Screening crystals that contain tellurium for a wanted mean nearest-neighbour distance

For a set of 13 crystals that contain tellurium, the task is to find one with a mean nearest-neighbour distance of 2.960 Å, within 0.040 Å. Candidates are calculated one by one with MACE-MPA-0 in MACE. The mean atomic mass is already known for each candidate and is listed in the table below.

| candidate | structure | mean atomic mass (u) |
|---|---|---|
| LaSbTe3 | P2_1/m | 128.7 |
| Mg2Cd2TeS3 | P3m1 | 62.2 |
| MoTeO6 | P4/mmm | 39.9 |
| Zn2Cd2TeS3 | P3m1 | 72.4 |
| Hg2TeS | P-4m2 | 140.2 |
| Ge3Te2Se | P-3m1 | 92.0 |
| Pb3TeSe2 | Immm | 151.2 |
| Hg3TeSeS | P3m1 | 140.1 |
| Mn2ZnTe4 | spinel | 98.0 |
| Mg2ZnHgTe3Se | Aem2 | 97.0 |
| Ti2Ge2TeO | P4mm | 64.1 |
| ZrGeTe | P4/nmm | 97.2 |
| LaCrTeO6 | P-31c | 46.1 |

Earlier results for crystals that contain tellurium show that those with a higher mean atomic mass mostly have a larger mean nearest-neighbour distance. This was used to guide the choice of the next candidate. ZrGeTe is calculated first, with a result of 2.857 Å. Because this is too low, we move to a higher mean atomic mass and calculate Mn2ZnTe4, whose mean atomic mass is 98.0 u. This gives 2.727 Å. The result of Mn2ZnTe4 goes against the rule of thumb and lies further from the target, so the mean atomic mass does not explain everything. The search continues. Since the value is too low, the next candidate is LaSbTe3, with a higher mean atomic mass of 128.7 u. Its result is 2.939 Å. This crystal is therefore the one the search was looking for.